Goal: a mean nearest-neighbour distance of 2.7955 Å for SrPtAs (P6_3/mmc), within 0.0050 Å, by adjusting the share of Pt replaced by Au. All runs use PBE in the unnamed plane-wave code. The workflow only runs at a fixed set of settings, so I can choose among 0, 25, 62.5, 75 and 100 % and no other values.

Starting at 25 %, I get 2.7801 Å. Since the result is too low and one point does not show the direction, I add a run at 0 %. It yields 2.7727 Å. The straight line through the last two results crosses the target at about 77 %. At the nearest setting, 75 %, I get 2.8160 Å.

The target lies between the results at 25 % and 75 %, so I run at 62.5 %, which lies between them. It gives 2.7946 Å. With that, the target is met and no further runs are needed. Between the runs, the value would pass exactly 2.7955 Å near 63.0 %.